ZrNb3O8 (Cmmm): finding the right biaxial strain in the (010) plane for a target mean nearest-neighbour distance

This search looks for the biaxial strain in the (010) plane that brings the mean nearest-neighbour distance of ZrNb3O8 (Cmmm) to 2.1864 Å (tolerance 0.0020 Å). Calculations use SevenNet-l3i5 in SevenNet. The available settings are limited to 0, +1.2, +2.4 and +3.6 %, and the answer must be sought among these.

At +1.2 % the first run comes out at 2.1961 Å. With the value too high and knowing that stretching a crystal usually moves its atoms apart, we step over to 0 %. That run gives 2.1853 Å. This falls within the tolerance of the target, and the search ends after two runs. For the record, interpolation between runs puts exactly 2.1864 Å at about +0.12 %.